Calculations with PBE in the unnamed plane-wave code are used to find the pressure at which the density of TiAlBi2O6 (P4/mmm) comes to 8.574 g/cm³, allowing a deviation of 0.020 g/cm³. The available settings are restricted to 0, 3, 6 and 9 GPa, and no intermediate values can be computed.

At 0 GPa, the starting point, the result is 8.300 g/cm³.
The next run uses 3 GPa and gives 8.435 g/cm³. This setting was chosen because the value so far was too low, and pressure raises the density.
On a linear estimate from the preceding two runs, the target should be met near 6.1 GPa. The next run is at 6 GPa, the nearest setting available, and gives 8.564 g/cm³.
It agrees with the target of 8.574 g/cm³ within the tolerance, which concludes the search.

A complete list of the runs, arranged in the order in which they were made, is given below.

| pressure (GPa) | density (g/cm³) |
|---|---|
| 0 | 8.300 |
| 3 | 8.435 |
| 6 | 8.564 |